Which of these 14 crystals that contain selenium comes to an effective hole mass of 0.30 mₑ within 0.01 mₑ? Candidates are taken one at a time, with r2SCAN+D4 calculations in VASP. The crystal structures had been relaxed beforehand with PBE+D3(BJ).

From earlier work, the band gap of each candidate is as follows.

```
candidate      structure  band gap (eV)
Al2SeS            P6_3mc          1.517
Al3GaIn4Se4S4         Pm          1.485
In4TeSeS2           P3m1          0.434
GaInTeSe           P-6m2          0.669
GaSe              P6_3mc          1.260
InSbSe3              R3m          0.530
Bi5SbTe5Se4           Cm          0.317
Al4Se3S             P3m1          1.542
InSb3Se3S3           R3m          0.354
In2SeS             P-3m1          0.940
Ga3InSe3S           P3m1          1.111
AlGaIn2Se2S2          Pm          1.437
Ga3InTeSe3          P3m1          0.761
Sb4Te4SeS             Pm          0.413
```

The choice is steered by earlier results for crystals that contain selenium, in which band gap and effective hole mass mostly rise together, a larger band gap going with a larger effective hole mass. We begin with Al4Se3S. Its effective hole mass is calculated as 0.49 mₑ. As the result is above the target, the next candidate should have a smaller band gap. In2SeS, at 0.940 eV, comes out at 0.25 mₑ. Linear estimate from the last two results: a band gap of about 1.065 eV. The closest remaining candidate is Ga3InSe3S, at 1.111 eV, which gives 0.30 mₑ. This crystal meets the target of 0.30 mₑ, so no further candidates need checking.